# Crystals that contain iron: search by density of states near the Fermi level

Among 13 crystals that contain iron, a crystal is sought whose density of states near the Fermi level is 1.234 states/eV per atom ± 0.040 states/eV per atom. Candidates are calculated one by one with LDA in Quantum ESPRESSO. The mean atomic mass of each candidate, known beforehand, is given in the table.

| candidate | structure | mean atomic mass (u) |
|---|---|---|
| FeB4 | Pnnm | 19.82 |
| NaFeAs | P4/nmm | 51.25 |
| FeCoPb2O6 | Fm-3m | 62.52 |
| Ga2FeMoGe2 | P-4m2 | 72.75 |
| Sr2FeCoO6 | Fm-3m | 38.60 |
| La2ScFeSe6 | P4/mmm | 85.24 |
| SrHfFe2O6 | P4/mmm | 47.38 |
| FeGe | P6/mmm | 64.24 |
| FeCoNi4Pt2 | Pmmm | 92.46 |
| FeHSe2 | Pnnm | 53.70 |
| Fe3RhN | Pm-3m | 56.89 |
| VAlFe2 | Heusler | 47.40 |
| FeSb | NiAs type | 88.80 |

Among crystals that contain iron, a higher mean atomic mass has in earlier results mostly gone with a higher density of states near the Fermi level. The choice of candidates follows this rule. The first candidate is FeCoPb2O6, with a density of states near the Fermi level of 0.581 states/eV per atom. Too low. Next: FeSb, with a higher mean atomic mass (88.80 u). Result: 0.872 states/eV per atom. The value is below the target, which calls for a higher mean atomic mass. FeCoNi4Pt2, at 92.46 u, gives 1.257 states/eV per atom. This is the crystal sought. The search is complete after three runs.